At which pressure does the lattice parameter a of Ge5Sn (P3m1) reach 4.134 Å, within 0.006 Å? Calculations with TPSS in VASP 6.6.1 answer this. Runs could be performed at 0, 1.5, 3 and 6 GPa and at no other settings.

The first run, at 3 GPa, gives 4.106 Å. The value so far was too low. Since pressure usually shortens the lattice parameters, the next run moved to 1.5 GPa, which gave 4.137 Å. Since this is within the tolerance of the target value, the search was complete after two runs. By interpolation, the value would be exactly 4.134 Å at about 1.65 GPa.